# Finding the biaxial strain in the (11-20) plane that gives Bi4Se3 (R-3m) a set volume per atom

The task was to find the biaxial strain in the (11-20) plane that brought the volume per atom of Bi4Se3 (R-3m) to 30.2 Å³, within 0.1 Å³. Calculations were done with PET-OMat-S+D3(BJ) in UPET. The available runs covered 0, +1, +2 and +3 % and no other settings.

The search began at 0 %, with a result of 29.9 Å³. Because stretching a crystal usually gives it more volume, and the value so far was too low, we moved to +2 %. It gave 30.5 Å³. A straight line through the last two runs reached the target at about +1.0 %. The nearest available setting was +1 %, which gave 30.2 Å³. This was within the tolerance, and the search ended after three runs.

The runs described above are summarised below in chronological order.

```
strain (%)  volume per atom (Å³)
0                           29.9
2                           30.5
1                           30.2
```